# Pressure required for a target minimum direct gap in GeSnO4 (P321)

Target: a minimum direct gap of 2.271 eV for GeSnO4 (P321), within 0.005 eV. Parameter: pressure. Method: PBEsol in VASP 6.6.1. Settings other than 0, 0.5, 1 and 2 GPa cannot be run.

Run 1 at 2 GPa gives 2.171 eV.

Run 1 was made at an extreme setting. Its result falls short of the target, which leaves the settings on one side as the only candidates. 0.5 GPa follows and yields 2.247 eV.

A linear estimate from the last two points puts the target near 0.03 GPa. The run at 0 GPa, the closest available setting, gives 2.269 eV.

The result is within the tolerance, so no further runs are needed. Total: three runs.